Among 13 crystals that contain silicon, we search for one with a Debye temperature of 503.21 K within 10.00 K, calculating each candidate separately with PET-OMat-S+D3(BJ) in UPET 0.3.1.

Before starting, we collect the volume per atom of each candidate from earlier calculations in a table.

```
candidate              volume per atom (Å³)
Hf3Si3N8 (P-6)                        13.40
TiPtSi (half-Heusler)                 16.52
CdCu2SiTe4 (Aem2)                     27.41
MgZnIn2Si2N6 (P1)                     11.99
SiSn3C4 (P-43m)                       14.39
CuSi2P3 (Imm2)                        17.49
Si3Ge4Pb (Amm2)                       23.62
Ti3Si3N8 (P-6)                        12.09
Si5CN8 (I-4)                           8.91
ZrHfSi2S2 (Imma)                      16.35
Zr3Si6Ge3N16 (P1)                     12.37
Ga2CdSiAs4 (I-42m)                    23.43
Si4GeSnN8 (Pm)                        11.71
```

For crystals that contain silicon, a larger volume per atom mostly goes with a lower Debye temperature, as earlier results show. We use this to choose.

A first calculation on CdCu2SiTe4 returns 204.78 K. Too low, then. Next is CuSi2P3, whose volume per atom of 17.49 Å³ is smaller, and it yields 503.76 K. That result matches the target of 503.21 K, and the search stops after two runs.